Our task is to find, among 12 crystals that contain fluorine, a crystal whose density is 5.118 g/cm³, within 0.080 g/cm³. We use PBE+U in VASP and calculate one candidate after another. We already have the mean atomic mass for all candidates, as listed here:

| candidate | structure | mean atomic mass (u) |
|---|---|---|
| CdF2 | rutile | 50.14 |
| FeF3 | ReO3 type | 28.21 |
| MgFeF4 | Cmmm | 26.02 |
| ZnF2 | rutile | 34.46 |
| ZnCdF4 | Cmmm | 42.30 |
| NiF2 | rutile | 32.23 |
| KNiF3 | cubic perovskite | 30.96 |
| CaF2 | rutile | 26.02 |
| CsMnF3 | cubic perovskite | 48.97 |
| CoF2 | rutile | 32.31 |
| RbNiF3 | cubic perovskite | 40.23 |
| BeCdF4 | Cmmm | 32.90 |

Earlier results tell us something useful about crystals that contain fluorine: when the mean atomic mass is higher, the density is mostly higher as well. This guides which candidate we pick. For CoF2, the first one we try, the density is 4.454 g/cm³. Too low. So we look for a higher mean atomic mass and choose RbNiF3, at 40.23 u. Its result is 4.786 g/cm³. With a straight line through the last two results, the target should be at a mean atomic mass of about 48.15 u. Nearest to that among the rest is CsMnF3, at 48.97 u, which gives 4.779 g/cm³. Here the rule of thumb fails, since CsMnF3 gives a value further from the target. The mean atomic mass is not all that matters, so we keep searching. Since the result is too low, the next candidate should have a higher mean atomic mass. We take CdF2 (50.14 u) and get 5.160 g/cm³. So this is the crystal we were looking for, and the search stops here after four runs.